**Among films with (001) faces: finding a crystal with a given ionisation energy**

The task was to find a crystal with an ionisation energy of 3.6 eV, within 0.2 eV, among 12 films with (001) faces. Calculations used r2SCAN in VASP 6.6.1, one crystal after another. The band gap of every candidate was already known from earlier calculations. Here they are.

| candidate | crystal structure | film | band gap (eV) |
|---|---|---|---|
| PtSnSe(001) | P2_13 | 6.4 Å | 0.844 |
| NaMgF3(001) | Pnma | 8.0 Å | 6.755 |
| MgO(001) | rock salt | 10.4 Å | 4.294 |
| SnO2(001) | Fd-3m | 9.0 Å | 1.609 |
| LaAs(001) | rock salt | 6.2 Å | 0.373 |
| Th2CeO6(001) | Immm | 11.7 Å | 1.940 |
| Si3Ge2(001) | C2/m | 10.7 Å, H-capped | 1.481 |
| C(001) | Ia-3 | 8.9 Å, H-capped | 2.970 |
| BaCl2(001) | Pnma | 14.0 Å | 5.802 |
| ZrGeO4(001) | I4_1/a | 7.9 Å | 4.492 |
| OsS2(001) | Pa-3 | 11.2 Å | 0.692 |
| ScNbO4(001) | P2/c | 5.1 Å | 3.248 |

We relied on a trend seen in films with (001) faces. Where the band gap was larger, the ionisation energy was mostly higher too. The next candidate was picked on that basis.

ZrGeO4(001) was calculated first. The ionisation energy was 7.8 eV.

The result was above the target. We chose LaAs(001), whose band gap was smaller at 0.373 eV. It gave 3.8 eV.

This crystal met the target of 3.6 eV. The search ended.